Picking out one of the rhodium vacancies by its defect formation energy

Suppose we want a crystal with a defect formation energy of 2.652 eV, give or take 0.100 eV, among 9 rhodium vacancies. We calculate the defect formation energy of the candidates one by one with PBE, using Quantum ESPRESSO 7.5. The following table gives, for each candidate, the outward shift of the neighbours found in earlier calculations.

```
candidate  crystal structure                                                                  defect  mean outward shift of neighbours (Å)
MgRh               CsCl type                                            Rh vacancy, cell of 31 atoms                                 −0.02
Al4CuRh                 I422                                            Rh vacancy, cell of 23 atoms                                 −0.05
Pt2Rh              CdI2 type  Rh vacancy, +1.5% biaxial strain in the (0001) plane, cell of 26 atoms                                 −0.05
Al2Rh                 P4/mmm                                            Rh vacancy, cell of 23 atoms                                 −0.03
RhPb2                 I4/mcm                                            Rh vacancy, cell of 23 atoms                                  0.01
RhRu                    R-3m                                            Rh vacancy, cell of 31 atoms                                 −0.02
Al2RhRu                   Pm                              Rh vacancy (site 1 of 3), cell of 23 atoms                                 −0.03
Rh2O3                   R-3c                                            Rh vacancy, cell of 39 atoms                                  0.09
HfRh3             Cu3Au type                                            Rh vacancy, cell of 31 atoms                                 −0.01
```

Our choice was guided by earlier results for rhodium vacancies, which show that those with a larger outward shift of the neighbours mostly have a lower defect formation energy. We start with the Rh vacancy in Rh2O3. Its defect formation energy is −0.707 eV. The result is below the target. Following the rule of thumb, we turn to a smaller outward shift of the neighbours and try the Rh vacancy in MgRh (−0.02 Å), which gives 0.217 eV. This is too low, so we next take a crystal with a smaller outward shift of the neighbours: the Rh vacancy in Al4CuRh, whose outward shift of the neighbours is −0.05 Å. It gives 2.709 eV. That matches the target of 2.652 eV, and so this crystal is the one sought. The search took three runs in total.